## Screening crystals of space group Cm for a wanted maximum zone-centre phonon frequency without LO shift

Goal: find, among 13 crystals of space group Cm, a crystal whose maximum zone-centre phonon frequency without LO shift is 253 cm⁻¹ give or take 20 cm⁻¹. Method: PET-OMat-S, code: UPET 0.3.1, one crystal per run. Earlier calculations give the mean nearest-neighbour distance for each candidate, as listed below.

| candidate | mean nearest-neighbour distance (Å) |
|---|---|
| AlCuAg2 | 2.6331 |
| Ta4Nb2N3 | 2.1578 |
| In8SbP7 | 2.5917 |
| MgHg5S6 | 2.5559 |
| Al2B2PN3 | 1.6177 |
| Nb3AlC2N2 | 2.1570 |
| Ta2WMo3C6 | 2.1452 |
| HfCrAs4 | 2.5897 |
| NbBiSe4 | 2.6420 |
| Al2Ga6PN7 | 1.9652 |
| YSc3AlN5 | 2.1793 |
| Hf2NbW2N5 | 2.1757 |
| Al5Ni2Cu3 | 2.4419 |

For crystals of space group Cm, earlier results show a maximum zone-centre phonon frequency without LO shift that is mostly lower where the mean nearest-neighbour distance is larger. We let this guide which candidate to try.

The first candidate is Ta2WMo3C6. Its maximum zone-centre phonon frequency without LO shift comes out as 679 cm⁻¹. To bring the value down we choose a larger mean nearest-neighbour distance: HfCrAs4 has 2.5897 Å and gives 284 cm⁻¹. From the two latest results, a straight line gives a mean nearest-neighbour distance of roughly 2.6246 Å. Among those left, AlCuAg2 is nearest with 2.6331 Å, and its result is 264 cm⁻¹. That is close enough to 253 cm⁻¹, and this crystal is the one we were after.